This search goes through 12 crystals of space group I-42m until one reaches a band gap of 4.882 eV within 0.200 eV. Calculations use r2SCAN in VASP, one candidate at a time.

The table lists the formation energy of each candidate, taken from earlier calculations.

| candidate | formation energy (eV/atom) |
|---|---|
| LaLuGa2O6 | -2.9249 |
| RbV2BiO6 | -2.1246 |
| KLaTi2O6 | -3.3564 |
| Si3Ge4Sn | 0.0426 |
| BaZr2SnO6 | -3.1098 |
| Ga4SbAsP2 | -0.3857 |
| ZrHf2GeO8 | -3.3692 |
| CdCu2SiTe4 | -0.2356 |
| W3P | -0.0977 |
| CoCu2GeTe4 | -0.1126 |
| VCu3Se4 | -0.4354 |
| AlAuHg2S4 | -0.4567 |

For crystals of space group I-42m, earlier results link a higher formation energy to a smaller band gap in most cases. This trend guides which candidate is tried next.

We start with BaZr2SnO6. Its band gap comes out as 3.034 eV. Since the value is too low, we choose ZrHf2GeO8, whose formation energy is lower at -3.3692 eV/atom. The result is 4.827 eV. This crystal meets the target of 4.882 eV within tolerance, so the search stops.